Calculations with PBEsol in Quantum ESPRESSO 7.5 are used to find the pressure at which the longitudinal speed of sound of BP (zinc blende) comes to 11.592 km/s, within 0.040 km/s. The available runs cover 0, 5, 10 and 20 GPa and nothing in between.

Starting from 10 GPa, the calculation gives 11.772 km/s. The value is above the target. One point gives no direction, so we try 5 GPa next and get 11.574 km/s. With the target reached within the tolerance, no further runs are needed. In total the search took two runs. To hit 11.592 km/s exactly, interpolation between the runs suggests a setting of about 5.45 GPa.